### Crystals of four elements selected by band gap

This section identifies which of 12 crystals of four elements has a band gap of 3.4 eV, within 0.2 eV. The band gap is calculated for one candidate at a time with HSE06@PBE in GPAW. The geometries used here come from an earlier relaxation with PBEsol. The following table gives the known mean atomic mass of every candidate.

| candidate | mean atomic mass (u) |
|---|---|
| CaLiAlF6 (P-31m) | 20.89 |
| Sr2MgSO6 (Fm-3m) | 32.76 |
| Mg2Sn2SeS3 (Cm) | 57.65 |
| ZrWN2O2 (C2/m) | 55.85 |
| Al2GaBiO6 (Pm) | 42.87 |
| Cs2Ge2Br3Cl3 (P4mm) | 75.71 |
| ZrHfPb2O6 (Fm-3m) | 78.01 |
| Li2TaNbO6 (C2/c) | 38.37 |
| GaInHgSe4 (Aem2) | 100.15 |
| BaHfAl2O6 (R32) | 46.58 |
| Cs2Sn2I3Br3 (Cmmm) | 112.37 |
| ZrHf2SnO8 (P1) | 57.91 |

Among crystals of four elements, a higher mean atomic mass has in earlier results mostly gone together with a smaller band gap, and the selection follows this relation.

The first candidate is CaLiAlF6, with a band gap of 5.0 eV. This is too high, so a crystal with a higher mean atomic mass is taken next: Al2GaBiO6, whose mean atomic mass is 42.87 u. It gives 3.4 eV. The result matches the target of 3.4 eV within the tolerance, so this is the crystal that was looked for.